Sought is a crystal among 13 crystals of four elements whose effective hole mass lies within 0.07 mₑ of 0.74 mₑ. Calculations use PBEsol in VASP, one candidate after another. The band gap of each candidate is known from earlier calculations:

```
candidate	band gap (eV)
CaGaInTe4 (I-4)	0.630
CaMg2CdO4 (Cm)	1.779
CaZnCdSe3 (P3m1)	0.906
Mg3Zn2Se2S3 (R3m)	1.958
Ag4WMoO8 (F-43m)	1.629
ScAl2InSe6 (R3)	1.292
Y2ScInN4 (P2/m)	0.707
Mg2ZnHgSe4 (Cm)	0.926
NaGa2AgSe4 (I-4)	0.893
Mg4TiSiO8 (F-43m)	4.650
AlB2AsP2 (I-4m2)	0.437
Li2PbSb2O7 (I4/mmm)	0.497
NaLaMg4P4 (P2/m)	0.919
```

For crystals of four elements, earlier results suggest that a larger band gap mostly comes with a larger effective hole mass. The candidates are picked with this in mind.

1. The search begins with Mg2ZnHgSe4, which gives 0.36 mₑ.
2. The result lies below the target, so ScAl2InSe6, whose band gap is larger at 1.292 eV, is tried. It gives 0.78 mₑ.

The search therefore ends here, after two runs, with the crystal that reaches 0.74 mₑ.